## Screening crystals that contain potassium for a target longitudinal speed of sound

Which of 8 crystals that contain potassium has a longitudinal speed of sound of 5.89 km/s, within 0.10 km/s? We calculate the longitudinal speed of sound with r2SCAN+rVV10 in VASP 6.6.1, one candidate at a time. Earlier calculations give the mean nearest-neighbour distance of each candidate, listed in the table below.

| candidate | mean nearest-neighbour distance (Å) |
|---|---|
| KNbO3 | 2.1587 |
| KCoF3 | 2.1748 |
| KNiF3 | 2.1589 |
| KTaO3 | 2.1590 |
| KMgF3 | 2.1402 |
| KCdCl3 | 2.7954 |
| KTaSe3 | 2.7433 |
| KCdF3 | 2.3711 |

We pick candidates with one trend in mind. In earlier results for crystals that contain potassium, a larger mean nearest-neighbour distance mostly came with a lower longitudinal speed of sound. For KTaO3, our first candidate, the calculation gives 7.52 km/s. We need a lower result, which points to a larger mean nearest-neighbour distance. KCdF3, with 2.3711 Å, gives 5.00 km/s. The value is too low, so we choose KCoF3, which has a smaller mean nearest-neighbour distance of 2.1748 Å. The calculation gives 5.71 km/s. The search ends here without a hit. The rule that guided it, combined with what we computed, points to a mean nearest-neighbour distance somewhere from 2.1590 Å to 2.1748 Å. There is no untried candidate in that interval, so we stop. For the record, the closest result was the one for KCoF3, at 5.71 km/s.